At which biaxial strain in the (001) plane does the in-plane stress of KLaTi2O6 (P4/mmm) reach 4.096 GPa, within 0.800 GPa? Calculations with LDA in VASP 6.6.1 are used to answer this question. Within this study, a crystal can be computed at -2, -1, +1 and +2 % only.

At +2 %, the starting point, the calculation returns 7.550 GPa.

It is well established that more stretching needs more tensile stress. As the current result was too high, the setting +1 % was the sensible next choice, and it returned 3.933 GPa. That is close enough to the target of 4.096 GPa, so the search stops after two runs.